Using PET-OMat-S in UPET 0.3.1, we calculate the mean nearest-neighbour distance of one candidate after another from 10 crystals of space group P4mm that contain nitrogen until one comes within 0.01 Å of 2.10 Å. The candidates, with their known mean atomic mass, are listed in the following table.

```
candidate     mean atomic mass (u)
Hf2MoSiN4                       67
TiCrRu2N2                       55
Sr2TaGaN4                       60
Sc2Al2GaInN6                    34
TiRu2MoN2                       62
BaPd2SbN                        97
HfNb2WN2                        96
TiTaNb2N4                       59
Ta3W3N4                        115
Nb2CrWN2                        75
```

Within crystals of space group P4mm that contain nitrogen, earlier calculations suggest that a higher mean atomic mass usually comes with a larger mean nearest-neighbour distance. That tendency guides which candidate is tried next.

1. The first candidate is TiCrRu2N2, whose mean nearest-neighbour distance comes out as 2.00 Å.
2. As the result lies below the target, the next choice is Hf2MoSiN4, with a higher mean atomic mass of 67 u. It gives 2.10 Å.

This is the crystal that was sought, so the search stops after two runs.